Band gap of CaCdAsI (Pmm2) as a function of strain along [001] under uniaxial stress

The aim is to find the strain along [001] under uniaxial stress for which CaCdAsI (Pmm2) has a band gap of 1.63 eV, to within 0.01 eV. Calculations with HSE06@PBE, carried out in GPAW, serve this purpose. Structural relaxation preceded these calculations and was performed with PBEsol. For this purpose, computations are limited to the values 0, +1, +2 and +3 %.

At 0 %, the first run produces a value of 1.72 eV. The search began at the edge of the range of settings, where the computed value proved too high. All remaining candidates lie on a single side, and among them +1 % is examined next, with a result of 1.69 eV. A straight line through the last two runs reaches the target at about +3.0 %. The nearest available setting is +3 %, which gives 1.62 eV. The result is therefore close enough to the target of 1.63 eV, and the search ends after three runs.